## Screening crystals of space group P-1 for a wanted formation energy

Goal: among 11 crystals of space group P-1, find one whose formation energy is -1.363 eV/atom, allowing 0.050 eV/atom either way. We run MACE-MPA-0 in MACE 0.3.16 for one candidate at a time.

We start from the volume per atom of the candidates, which earlier calculations have already provided.

| candidate | volume per atom (Å³) |
|---|---|
| SiGeSn2O8 | 10.59 |
| HfSiGeSnO8 | 10.65 |
| BaCdAs2O7 | 15.48 |
| K4PbO4 | 22.02 |
| Li4SnO4 | 10.88 |
| ZrSiGe2O8 | 10.07 |
| Li4GeO4 | 10.32 |
| Sc2Al4GaInO12 | 10.70 |
| ZrHf3O8 | 11.90 |
| Y2Sc4As3Te3 | 24.38 |
| Li4SiO4 | 9.61 |

Among crystals of space group P-1, a larger volume per atom has mostly gone together with a higher formation energy in earlier results, which helps guide the choice here.

The first candidate is Li4GeO4, and its formation energy comes out as -2.092 eV/atom.

That is too low, so we pick a crystal with a larger volume per atom next: BaCdAs2O7, whose volume per atom is 15.48 Å³. It gives -1.832 eV/atom.

Too low, so the next candidate should have a larger volume per atom. We take K4PbO4 (22.02 Å³) and get -1.402 eV/atom.

The result falls inside the tolerance, so this crystal is the one we were after.